Among 12 crystals that contain silver, I looked for one with a band gap of 2.822 eV (within 0.060 eV), calculating candidates one by one with PBE0 in PySCF. Structural relaxation was carried out separately, with PBE, prior to these calculations.

The mean atomic mass of each candidate is already known and is listed below.

| candidate | structure | mean atomic mass (u) |
|---|---|---|
| AgBiS2 | R-3m | 95.2 |
| KAg2PS4 | I-42m | 51.8 |
| AgBr | rock salt | 93.9 |
| LiAgCl2 | P3m1 | 46.4 |
| AgI | rock salt | 117.4 |
| AgCl | CsCl type | 71.7 |
| CuAgHgI4 | P222 | 125.7 |
| AgBiSe2 | R-3m | 118.7 |
| KAg2SbS4 | I-42m | 63.1 |
| CuAg2TeS3I | Cm | 78.7 |
| BaAg2SnSe4 | I222 | 98.5 |
| AgCl | wurtzite | 71.7 |

For crystals that contain silver, previous results indicate that the mean atomic mass and the band gap tend to move in opposite directions: where the mean atomic mass is higher, the band gap is mostly smaller. This informs the order of candidates.

The first candidate is AgBiS2, with a calculated band gap of 1.528 eV. Since the result is below the target, I chose a crystal with a lower mean atomic mass, namely KAg2PS4 (51.8 u), which gave 2.812 eV. The result agrees with 2.822 eV, which identifies this crystal as the one sought.